Search over biaxial strain in the (001) plane for a chosen density of Sc3InN (Pm-3m)

PBE calculations in CP2K are used to find the biaxial strain in the (001) plane at which Sc3InN (Pm-3m) has a density of 5.02 g/cm³, to within 0.02 g/cm³. Runs are limited to -4.5, -3, -1.5 and 0 %.

Initial setting 0 % gives 4.91 g/cm³.

The last result is too low, and stretching a crystal usually lowers its density. The next run therefore uses -1.5 % and gives 5.02 g/cm³. This meets the target within the tolerance, and no further runs are needed.